### Matching a required effective electron mass within a set of crystals that contain tantalum

Among 13 crystals that contain tantalum, a crystal with an effective electron mass of 2.1 mₑ (tolerance 0.1 mₑ) was sought. Each candidate was calculated in turn with r2SCAN in GPAW.

The table below records the band gap of each candidate, as obtained in earlier calculations.

| candidate | structure | band gap (eV) |
|---|---|---|
| TaPb2BiO6 | Fm-3m | 0.8 |
| Hf2TaIrO8 | Cmm2 | 1.1 |
| LaLuTa2O8 | P2 | 4.5 |
| ScTaNbAlO8 | Cm | 3.8 |
| TaCu3Se4 | P-43m | 1.8 |
| LuTa2AlO8 | P2 | 4.2 |
| K3TaNb2B2O12 | Amm2 | 2.7 |
| Ta2O5 | C2/c | 3.6 |
| K3TaO8 | I-42m | 3.9 |
| ScTaSn2O6 | Fm-3m | 2.2 |
| TaAgN2 | R-3m | 1.2 |
| ScTaO4 | I4_1/a | 4.3 |
| Ta2O5 | Pmm2 | 2.5 |

Previous results for crystals that contain tantalum had shown that a larger band gap was mostly accompanied by a larger effective electron mass, and the next pick was based on this. The search started with LuTa2AlO8, which gave 2.5 mₑ. To bring the value down, a smaller band gap was needed. Ta2O5 (C2/c), at 3.6 eV, was calculated and returned 2.0 mₑ. This crystal matched the requirement, and the search ended after two runs.